**Selecting one of the crystals of space group Cm by its formation energy**

With SevenNet-l3i5 in SevenNet, 11 crystals of space group Cm are calculated one at a time until a formation energy within 0.050 eV/atom of -0.353 eV/atom is found. For each candidate, the volume per atom is already available from previous calculations, as follows.

```
candidate     volume per atom (Å³)
Mg2SnSe2O2                   22.37
Y2TaPO8                      11.88
Ga2In3Sb3As2                 30.97
Cd2Hg3Te3Se2                 34.19
W2MoC3                       10.56
Cd2Cu2SeS3                   22.50
YGa4InN6                     13.30
CdSnO3                       13.07
ZrTi3Si8                     15.02
Bi3Sb5                       34.07
Al2In4P3N3                   18.67
```

Earlier results for crystals of space group Cm show that those with a larger volume per atom mostly have a higher formation energy. This guides the choice of candidates. The first candidate is Y2TaPO8, and its formation energy comes out at -2.827 eV/atom. Too low. Moving to a larger volume per atom, the search takes Cd2Hg3Te3Se2, whose volume per atom is 34.19 Å³, and obtains -0.318 eV/atom. The result matches the target of -0.353 eV/atom, so this crystal is the one looked for, found after two runs.